Which of 14 crystals that contain rubidium has a Debye temperature of 240 K within 8 K? Candidates calculated in turn with PET-MAD-S 1.6 using UPET. From earlier calculations, volume per atom is already available for each candidate:

| candidate | structure | volume per atom (Å³) |
|---|---|---|
| Rb2CdI3Cl | Immm | 41.0 |
| RbSnAs | P6_3mc | 33.5 |
| CsRb3F4 | Pm-3m | 23.7 |
| RbKZrF6 | P-3m1 | 16.5 |
| CsRbZrF6 | P-3m1 | 18.4 |
| RbK2Au3Sb2 | R3m | 31.7 |
| Cs3RbBa4I12 | Pm | 49.6 |
| Rb2K2ZnP2 | R3m | 36.2 |
| CsRbNaScF6 | P4_2/mmc | 16.4 |
| RbK3Bi8 | P-4m2 | 36.3 |
| Rb2WCl6 | Fm-3m | 27.0 |
| RbK3ZnP2 | R3m | 35.2 |
| Rb2KAu3Sb2 | R-3m | 32.7 |
| CsRbNaScF6 | P4/nmm | 16.4 |

For crystals that contain rubidium, earlier results give a trend: where the volume per atom is larger, the Debye temperature is mostly lower. The choice of candidates follows this.

First candidate: RbK3Bi8. Debye temperature: 121 K. To bring the result up, CsRbZrF6 is calculated next, with a smaller volume per atom of 18.4 Å³. It gives 224 K. This is too low, so the next candidate has a smaller volume per atom: CsRbNaScF6 (P4_2/mmc), with 16.4 Å³. It gives 313 K. Linear estimate: volume per atom about 18.0 Å³. Closest remaining candidate RbKZrF6 (16.5 Å³): 272 K. After four runs, the search ends here. Judging by the results to date and the rule used to choose candidates, the volume per atom of the wanted crystal should lie between 16.5 Å³ and 18.4 Å³, but no remaining candidate has a volume per atom in that interval. The nearest was CsRbZrF6, with 224 K.